Task: find the strain along [001] under uniaxial stress at which the mean nearest-neighbour distance of CaSiO3 (cubic perovskite) reaches 1.924 Å, within 0.001 Å. Each trial is a PBEsol calculation in Quantum ESPRESSO. You may choose from -4.5, -3, -1.5 and 0 %, and no other settings are possible.

A first calculation at 0 % yields 1.934 Å. So far the result is too high, and it is known that stretching a crystal usually moves its atoms apart. The search therefore continues with -1.5 % and obtains 1.924 Å. The target of 1.924 Å is now met within the tolerance, and the search is complete.